At which share of O replaced by N does the lattice parameter a of MgZnO2 (P-6m2) come to 3.4765 Å, within 0.0040 Å? Calculations with PBEsol in VASP 6.6.1 are used to answer this. Calculations are available only at the following settings: 0, 6.25, 12.5 and 25 %.

The search begins at 25 %, which gives 3.5487 Å.

With the first value too high at an end of the available range, all remaining settings lie on one side of it. Next comes 6.25 %, at which the result is 3.4913 Å.

The last two runs, joined by a straight line, point to about 1.4 %. The nearest setting that can be used is 0 %, giving 3.4750 Å.

The result agrees with the target of 3.4765 Å within the tolerance, so the search stops here.

Below, the runs set out above are listed in full, in the order in which they were made.

| share replaced (%) | a (Å) |
|---|---|
| 25 | 3.5487 |
| 6.25 | 3.4913 |
| 0 | 3.4750 |